Selection of a crystal with a given band gap from crystals of space group R3

For 10 crystals of space group R3, the band gap is computed one by one with LDA using SIESTA 5.4.2, until a value of 1.878 eV within 0.080 eV is found. Prior to these calculations, all structures were relaxed using r2SCAN.

For each candidate, the mean atomic mass is available in advance, as shown below.

```
candidate	mean atomic mass (u)
AlIn3S6	56.4
Zr3Sn3N8	53.0
Si5SnC6	27.6
TaNbAg2O6	58.6
Sc2AlInO6	32.8
Y2GaInO6	45.8
Zr3Ge3N8	43.1
Co3NiSi3Ge	49.0
LiSn2BiO6	54.9
Zr3Si3N8	33.6
```

Earlier results for crystals of space group R3 show that a higher mean atomic mass mostly goes with a smaller band gap. This is used to guide the choice of candidates.

For Zr3Ge3N8, the first candidate, a band gap of 2.165 eV is calculated.

As the value lies above the target, Y2GaInO6 is selected, having a higher mean atomic mass of 45.8 u. It gives 2.712 eV.

With Y2GaInO6, the distance to the target increases, so the mean atomic mass cannot be the only relevant quantity. The search is carried on. Since the result is too high, a higher mean atomic mass is required. The candidate LiSn2BiO6 (54.9 u) gives 1.921 eV.

This is the crystal that was sought, and the search ends after three runs.